Target: density of states near the Fermi level of 0.539 states/eV per atom (tolerance 0.020 states/eV per atom). Candidates: 9 crystals that contain platinum. Method: MS2, GPAW, one candidate per run.

Known values of mean atomic mass for all candidates:

```
candidate       structure  mean atomic mass (u)
CuPt                 P3m1                129.31
Zr3Al3Cu2Pt         P-62m                 75.20
PtRu            CsCl type                148.07
Ni2Pt2Si3Ge            Pm                 83.05
Li2GaPt             F-43m                 69.67
Ni3PtSi4               Pm                 60.44
TaPt               P4/mmm                188.01
Al2Pt        antifluorite                 83.01
MnPt3          Cu3Au type                160.04
```

Among crystals that contain platinum, a higher mean atomic mass has mostly gone with a higher density of states near the Fermi level in earlier results, and the search uses this.

First calculated: Al2Pt, with a density of states near the Fermi level of 0.386 states/eV per atom.

The result falls short of the target. The next choice, Ni2Pt2Si3Ge, has a higher mean atomic mass of 83.05 u and gives 0.299 states/eV per atom.

Ni2Pt2Si3Ge does not follow the rule of thumb: its result lies further from the target. Mean atomic mass alone does not determine the outcome. Since the value is below the target, CuPt is chosen for its higher mean atomic mass (129.31 u). Result: 0.551 states/eV per atom.

This is the crystal being searched for, and the search ends.